## Ionisation energy of films with (001) faces: search for a set value

We seek, among 10 films with (001) faces, one whose ionisation energy is 8.0 eV within 0.1 eV, calculating the ionisation energy of one candidate at a time with LDA in SIESTA. All structures were first relaxed with PBEsol.

The table lists the band gap of each candidate as obtained in earlier calculations.

\begin{tabular}{lrrr}
\hline
candidate & crystal structure & film & band gap (eV) \\
\hline
HfGeO4(001) & I4\_1/a & 7.8 Å & 3.61 \\
Al2Ga2GeO8(001) & C2/m & 7.6 Å & 1.18 \\
TaInO4(001) & P2/c & 10.3 Å & 2.59 \\
ZnWO4(001) & P2/c & 4.9 Å & 3.81 \\
NaBH4(001) & P4\_2/nmc & 11.6 Å & 5.90 \\
YNbO4(001) & P2/c & 7.9 Å & 3.56 \\
PtP2(001) & Pa-3 & 5.7 Å & 0.48 \\
HfPbO3(001) & Pnma & 8.7 Å & 1.89 \\
Ag2CO3(001) & P2\_1/m & 9.8 Å & 1.14 \\
CrO2(001) & P4\_2/mnm & 5.8 Å & 0.46 \\
\hline
\end{tabular}

Trend for films with (001) faces from earlier results: larger band gap, mostly higher ionisation energy. The candidates are chosen accordingly. For Ag2CO3(001), the first candidate, the ionisation energy is 6.4 eV. Too low, so a crystal with a larger band gap is next: ZnWO4(001), with band gap 3.81 eV. It gives 8.0 eV. The target is 8.0 eV, and this crystal meets it. Total: two runs.